### Controlling the minimum direct gap of GaAs (wurtzite) with the thickness of a film with (10-10) faces

The question is at which thickness of a film with (10-10) faces the minimum direct gap of GaAs (wurtzite) reaches 2.25 eV, within 0.05 eV. I answered it with rSCAN calculations in GPAW 26.7.0. Before these calculations, the structures had been relaxed with PBEsol. The set of possible settings is fixed: 3.5, 6.9, 10.4 and 13.8 Å.

Starting at 13.8 Å, the result is 1.22 eV.

The opening run was at the limit of the settings and gave too low a value. All other settings are therefore on the same side, and 10.4 Å came next. It returned 1.36 eV.

The change was in the right direction but fell short, so I continued to 6.9 Å, which gives 1.47 eV.

The last step helped but did not go far enough. At 3.5 Å, further in the same direction, the result is 2.24 eV.

With this result inside the tolerance, the search is complete after four runs.